Screening crystals that contain lithium by density

Of 10 crystals that contain lithium, I want the one whose density is 5.13 g/cm³, within 0.10 g/cm³. Calculations with PET-OMat-S in UPET are done for one candidate at a time.

The mean atomic mass of each candidate is already known and is listed below.

| candidate | structure | mean atomic mass (u) |
|---|---|---|
| Li4Zn4AsP3 | P-43m | 38.09 |
| SrLi4Pb3N4 | I-42m | 66.08 |
| NaLiCu2Te2 | P-3m1 | 68.70 |
| LiCu | R-3m | 35.24 |
| LiAlO2 | P4_12_12 | 16.48 |
| LiLu4AlS8 | F-43m | 70.73 |
| Li18Si3Sn5 | P3m1 | 30.87 |
| LiCuHBr | R3m | 37.85 |
| Cs2LiSbI6 | Amm2 | 115.59 |
| LiGaSi | half-Heusler | 34.92 |

For crystals that contain lithium, earlier results suggest that a higher mean atomic mass mostly goes with a higher density, and the choice of candidates follows this.

1. Starting with Li18Si3Sn5, the density is 2.93 g/cm³.
2. Too low, so I pick LiLu4AlS8, whose mean atomic mass is higher at 70.73 u. Its result is 5.15 g/cm³.

This is the crystal that was looked for, so the search ends here.